### Formation energy of AlIn3O6 (R3) as a function of share of In replaced by Ga

Task: find the share of In replaced by Ga that brings the formation energy of AlIn3O6 (R3) to -2.117 eV/atom (tolerance 0.010 eV/atom). Method: PBEsol, program: the unnamed code. Admissible settings: 0, 33.3, 66.7 and 100 %. No intermediate values can be computed.

First run: 100 %, result -2.214 eV/atom. The first run used a setting at one end of the range, and its value was too low. Only settings on one side remain, so the next run uses 33.3 %. It gives -2.033 eV/atom. The linear estimate from the last two runs is about 64 %. The next run is at the nearest setting, 66.7 %, and gives -2.111 eV/atom. The deviation from the target -2.117 eV/atom is within the tolerance. The search ends here.